Identifying, among crystals of space group Cm that contain oxygen, a crystal with a specified band gap

Which of 13 crystals of space group Cm that contain oxygen has a band gap of 2.232 eV, to within 0.100 eV? To answer this, the band gap is calculated with LDA in CP2K 2026.2 for one candidate at a time. The geometries were not optimised in this step, having previously been relaxed with PBEsol. The mean atomic mass of each candidate, already known, is listed in the following table.

```
candidate  mean atomic mass (u)
Ga2SiGeO7                 32.01
Al2SiGeO7                 24.24
Zn3CdO4                   46.57
MgZn6CdO8                 41.06
ScGa3O6                   35.01
MgZnCdO3                  41.68
In2SiGeO7                 40.21
LaYSc2O6                  41.37
PbH2O2                    48.24
GaInO3                    46.51
AlGa3O6                   33.21
Mg2GeS2O2                 31.05
LaBi3O8                   74.49
```

For crystals of space group Cm that contain oxygen, earlier results suggest that a higher mean atomic mass usually accompanies a smaller band gap, and the candidates are chosen with this in mind. For ScGa3O6, the first candidate, the calculation yields 2.606 eV. Being too high, this value points to a crystal with a higher mean atomic mass. In2SiGeO7, with 40.21 u, is calculated next and gives 2.331 eV. Accordingly, this is the crystal that was looked for, and no further candidates need be examined.